Here we look for a crystal among 9 crystals that contain lutetium with an electron–phonon coupling constant of 0.292, within 0.008, calculating the electron–phonon coupling constant with r2SCAN in the unnamed plane-wave code candidate by candidate. Here are the candidates together with their Fermi velocity, as found in earlier calculations.

```
candidate   structure  mean Fermi velocity (×10⁵ m/s)
LuH2         fluorite                           7.690
LiLu        CsCl type                           3.752
LuB2           P6/mmm                           7.269
LuS         rock salt                           9.730
LuPt3      Cu3Au type                           4.169
LuAg        CsCl type                           6.537
LuAu2          I4/mmm                           7.547
LuIn3      Cu3Au type                           8.307
LuZrN2           R-3m                           8.360
```

The choice here is guided by earlier results for crystals that contain lutetium, where a higher Fermi velocity has mostly come with a larger electron–phonon coupling constant. The first candidate is LuZrN2, and its electron–phonon coupling constant comes out as 0.505. That is too high, so the next candidate has a lower Fermi velocity: LuAg, with 6.537 ×10⁵ m/s. It gives 0.313. Too high. Moving to a lower Fermi velocity, the next choice is LuPt3 (4.169 ×10⁵ m/s), which yields 0.316. LuPt3 breaks the rule of thumb, moving away from the target. So the Fermi velocity is only a rough guide, and the search goes on from here. Since the result is above the target, a crystal with a lower Fermi velocity comes next. LiLu, at 3.752 ×10⁵ m/s, gives 0.297. That matches 0.292 within the tolerance, so this crystal is the one sought, found after four runs.